**Candidate crystals with the rock-salt structure for a prescribed volume per atom**

Which of 10 crystals with the rock-salt structure has a volume per atom of 14.8 Å³, within 0.5 Å³? Calculations with PBE in VASP are run for one candidate at a time. The candidates and their known mean atomic masses are listed below.

| candidate | mean atomic mass (u) |
|---|---|
| SiPb | 117.64 |
| YS | 60.48 |
| TlH | 102.69 |
| NiSi | 43.39 |
| NaB | 16.90 |
| MgF | 21.65 |
| TaTe | 154.27 |
| BO | 13.40 |
| NaHf | 100.74 |
| SbH | 61.38 |

For crystals with the rock-salt structure, those with a higher mean atomic mass have mostly shown a larger volume per atom in earlier results. The choice of the next candidate follows this pattern.

First, NiSi is examined. Its volume per atom is 13.3 Å³.

The result is below the target. Moving to a higher mean atomic mass leads to SbH, whose mean atomic mass is 61.38 u. The calculation gives 14.7 Å³.

It meets the target of 14.8 Å³ within the tolerance. The search ends after two runs.